The question was which of 14 crystals of four elements had a minimum direct gap of 2.365 eV, within 0.100 eV. The minimum direct gap was calculated for one candidate at a time with HSE06 in the unnamed plane-wave code. Before these calculations, the structures had been relaxed using PBE+D3(BJ). Each candidate's mean atomic mass was available in advance and is shown in the table below.

| candidate | mean atomic mass (u) |
|---|---|
| Al2PBrCl2 (P2/m) | 39 |
| BiAsTe2Se (R3m) | 124 |
| Ti2BrN2Cl (Pmm2) | 40 |
| Mo2TeSe2S (P3m1) | 85 |
| WMoSe3S (Cm) | 91 |
| BiSbTe2Se (R3m) | 133 |
| CdHgH3F (Amm2) | 56 |
| WMoSe2S2 (Pm) | 84 |
| GaTlSeS (P-6m2) | 96 |
| HfPtSe2S2 (P2/m) | 99 |
| Lu2PBrCl2 (P2/m) | 89 |
| ZnHgH3F (Amm2) | 48 |
| Sb2TeSeS (R3m) | 96 |
| LiBiSO (P4/nmm) | 66 |

For crystals of four elements, a higher mean atomic mass had mostly coincided with a smaller minimum direct gap in earlier results, so candidates were selected with this in mind.

Starting with Sb2TeSeS, the minimum direct gap was found to be 0.829 eV. As the result lay below the target, ZnHgH3F was taken next for its lower mean atomic mass of 48 u, and it gave 2.748 eV. A straight line through the last two results placed the target at a mean atomic mass of about 58 u. Of the remaining candidates, CdHgH3F came nearest, with 56 u, and gave 2.917 eV. Against the rule of thumb, the result for CdHgH3F lay further from the target than before. The mean atomic mass therefore did not account for everything, and the search proceeded. As the result lay above the target, LiBiSO was taken next for its higher mean atomic mass of 66 u, and it gave 2.424 eV. With this result the crystal being looked for had been found, after four runs.